# Screening of crystals with the rock-salt structure for mean nearest-neighbour distance

The aim is to find, among 10 crystals with the rock-salt structure, one with a mean nearest-neighbour distance of 2.899 Å to within 0.020 Å. Candidates are calculated one after another using vdW-DF-C09 in SIESTA.

The mean atomic mass is already known for every candidate and is listed below.

\begin{tabular}{lr}
\hline
candidate & mean atomic mass (u) \\
\hline
SiC & 20.05 \\
SnAs & 96.82 \\
GeS & 52.34 \\
GaSe & 74.35 \\
AgCl & 71.66 \\
NaCl & 29.22 \\
CdO & 64.20 \\
BiSe & 143.98 \\
TiSi & 37.98 \\
RbF & 52.23 \\
\hline
\end{tabular}

Earlier results for crystals with the rock-salt structure show that those with a higher mean atomic mass mostly have a larger mean nearest-neighbour distance, and this guides the choice. The search starts with AgCl, whose mean nearest-neighbour distance is found to be 2.736 Å. Because the last result is too low, SnAs is chosen next for its higher mean atomic mass, 96.82 u. It yields 2.892 Å. That crystal meets the target of 2.899 Å, and the search stops here.